Using PBEsol in GPAW, we calculate the minimum direct gap of 16 crystals of three elements one after the other until one reaches 2.028 eV within 0.200 eV. Previous calculations provide the formation energy of all candidates, and the following table summarizes them.

```
candidate           formation energy (eV/atom)
B4Sb3As (I-42m)                          0.278
K2PdF6 (Fm-3m)                          −2.099
In3BiO6 (R3)                            −1.507
Li6ZnS4 (P6_3mc)                        −1.210
YAlO3 (Imma)                            −3.393
Sr3P2O8 (R-3m)                          −2.948
Al5AsP4 (I-4)                           −0.547
AlIn5P6 (Cm)                            −0.274
CsZnBr3 (P6_3/mmc)                      −1.397
WPbO5 (Pm)                              −1.485
Cs4Au6S5 (P31m)                         −0.638
WMoO6 (Amm2)                            −2.086
Si4Ge5Sn (Imm2)                          0.043
WTeO6 (P4/mbm)                          −1.527
Cd4TeSe3 (Pmm2)                         −0.510
Mg2SnO4 (I-42d)                         −2.174
```

The choice of the next candidate follows a trend seen in earlier results for crystals of three elements: a higher formation energy mostly comes with a smaller minimum direct gap. The first candidate is WPbO5, and its minimum direct gap comes out as 1.509 eV. We are below the target and move to WMoO6, whose formation energy of −2.086 eV/atom is lower. This gives 1.460 eV. The rule of thumb fails for WMoO6, whose result lies further from the target. The formation energy therefore does not determine everything, and we carry on. Since the result falls short of the target, the next candidate has a lower formation energy. We take Mg2SnO4 (−2.174 eV/atom) and find 2.115 eV. With this crystal the search reaches its goal. It takes three runs in all.